In this section I look for the strain along [1-100] under uniaxial stress that brings the mean nearest-neighbour distance of Al2O3 (R-3c) to 1.8101 Å, within 0.0009 Å, with calculations done in LAMMPS 22 Jul 2025 at the rigid-ion Morse level. Only the settings 0, +1.5, +3 and +4.5 % were available for the runs.

The search begins at +1.5 %, where the result is 1.8119 Å. The result is above the target, but with only one run it is not clear in which direction to change the setting, so I ran a second calculation at +3 %, giving 1.8075 Å. Neither +1.5 % nor +3 % meets the tolerance, although the target of 1.8101 Å lies between their results and the two settings are neighbours. The closest result is 1.8119 Å, from +1.5 %. Drawing a straight line between both results gives about +2.1 % for the target.